There are 15 crystals that contain aluminium to choose from. We want one whose band gap is 0.42 eV, within 0.10 eV, and we calculate one candidate at a time with LDA in CP2K. These results rest on structures relaxed with PBE, which is another method than the one used here.

Each candidate comes with a known mean atomic mass, as listed here.

```
candidate	structure	mean atomic mass (u)
Al5GaAs3P3	P31m	43.5
Al3Cu3N2F6	P-4m2	29.5
AlCo	CsCl type	43.0
La3YAl8	P-4m2	60.1
Al5In3N8	Cm	37.0
Zr10Al6O	P-31m	64.1
YScAl2O6	P-3m1	28.4
Al2In7Ni6	R3	80.7
Mn2Al2GaGe	P4mm	51.0
Al2Ga3InN6	Cm	38.5
Al2CO	P-6m2	20.5
YAlN2	P3m1	36.0
Sc2AlGaO6	R3	28.3
ZnAl2	I4/mcm	39.8
Sc2AlN3	Immm	26.5
```

Among crystals that contain aluminium, a higher mean atomic mass has mostly gone with a smaller band gap in earlier results. This helps us decide which candidate to try. We begin with Al3Cu3N2F6. Its band gap comes out as 0.00 eV. We are below the target, so the next crystal should have a lower mean atomic mass. Sc2AlN3 fits, with 26.5 u, and gives 0.39 eV. Sc2AlN3 meets the target with 0.39 eV. The search ends after two runs.